Locating the share of Zn replaced by Cd at which ZnCo2Si (P4/mmm) reached the desired mean nearest-neighbour distance

For ZnCo2Si (P4/mmm), the aim was to find the share of Zn replaced by Cd at which the mean nearest-neighbour distance came to 2.393 Å, to within 0.005 Å. This was done by calculations with r2SCAN, using the unnamed code. Calculations could be performed at 0, 33.3, 66.7 and 100 %, and at these settings alone.

A first run was made at 100 %. It gave 2.432 Å.

The first run used the extreme setting at one end of the available range, and its value was already too high. Only settings on one side of it could therefore bring the value down, and the next run used 66.7 %, which gave 2.403 Å.

The last step had gone the right way but not far enough, so the next run went further, to 33.3 %, and gave 2.377 Å.

The results for 33.3 % and 66.7 %, two neighbouring settings, bracketed the target of 2.393 Å without either lying within the tolerance, so no setting was found. The closest result, 2.403 Å, came from 66.7 %. A linear estimate put the crossing at about 54 %.